Finding the thickness of a film with (10-10) faces that gives Nb2N (P-31m) a target work function

Using revPBE in SIESTA 5.4.2, we looked for the thickness of a film with (10-10) faces at which the work function of Nb2N (P-31m) equals 3.191 eV to within 0.008 eV. The geometries were taken from an earlier relaxation with PBEsol. The calculations can only be carried out at 4.6, 9.1, 13.7 and 18.2 Å, so the answer has to come from among these settings.

Starting from 4.6 Å, the result is 3.066 eV.

The first run used the setting at the very end of the range, and its result came out too low. That leaves only the settings on one side of it, so the next run used 9.1 Å, which gave 3.188 eV. The result is within the tolerance, which completes the search after two runs.